Calculations with optB86b-vdW, run in VASP, are used to find the biaxial strain in the (0001) plane that gives B (R-3m) a mean nearest-neighbour distance of 1.7107 Å within 0.0010 Å. Only the settings -3, -2, -1 and 0 % are available for runs.

A first run is made at 0 %. It gives 1.7242 Å.
The value obtained is too high. Physically, stretching a crystal usually moves its atoms apart. The search accordingly proceeds to -2 %, with a result of 1.7111 Å.
The result lies within the tolerance of the target value, so the search is complete after two runs.